We look for the biaxial strain in the (0001) plane at which VFeO3 (R3c) has a density of states near the Fermi level of 0.913 states/eV per atom. A deviation of up to 0.005 states/eV per atom is accepted. The calculations use r2SCAN in GPAW 26.7.0. The available settings are limited to -3, -1.5, 0, +1.5 and +3 %.

The first run is at 0 %. It gives 0.880 states/eV per atom. This is too low. With one run, the right direction is unknown. The second run uses −3 %. Its result is 0.815 states/eV per atom. A straight line through the last two runs reaches the target at about +1.5 %. The nearest available setting is +1.5 %. It gives 0.902 states/eV per atom. The last step moved toward the target but fell short. So the next setting is +3 %, further along. The result is 0.915 states/eV per atom. This value is close enough to 0.913 states/eV per atom. The search ends after four runs. By interpolation, the setting for exactly 0.913 states/eV per atom is about +2.77 %.